We want to find the share of Pt replaced by Ir at which Pt (fcc) has a volume per atom of 14.61 Å³, give or take 0.05 Å³. To find it, we run PET-OMAD-S in UPET 0.3.1. Runs exist for 0, 25, 50, 75 and 100 %. Those are the only settings we can pick from.

We start at 25 % and get 14.76 Å³. That's too high, but one run doesn't tell us which way to go, so we try 50 % next. It gives 14.53 Å³. The search ends without a match. Settings 25 % and 50 % are neighbours, and the target of 14.61 Å³ lies between their results, but neither result is within the tolerance. The closer of the two is 50 %, at 14.53 Å³. Drawing a straight line between the two results, the target would be reached at about 41 %.